We want to find, among 10 crystals of space group Pmn2_1 that contain fluorine, one with a formation energy of −0.73 eV/atom (within 0.08 eV/atom). Each candidate is calculated in turn using rev-vdW-DF2 in Quantum ESPRESSO.

Each candidate's mean atomic mass is known beforehand and shown below.

| candidate | mean atomic mass (u) |
|---|---|
| Sn2PF | 71.85 |
| MgGeF4 | 28.82 |
| SrSiS2F2 | 36.30 |
| Sn2NF | 67.61 |
| SiSnTe2F2 | 73.33 |
| Sn2AsF | 82.83 |
| MgPbF4 | 51.25 |
| SiSnSe2F2 | 57.12 |
| Ge2NF | 44.57 |
| SiPbS2F2 | 56.23 |

In crystals of space group Pmn2_1 that contain fluorine, the mean atomic mass and formation energy have tended to move together in earlier results: a higher mean atomic mass mostly means a higher formation energy. That guides the search.

The first candidate is SiSnSe2F2, with a formation energy of −1.31 eV/atom.

The value is below the target. A crystal with a higher mean atomic mass is needed, so I took Sn2NF (mean atomic mass of 67.61 u), and it gives −0.76 eV/atom.

This crystal matches the target within tolerance, which ends the search.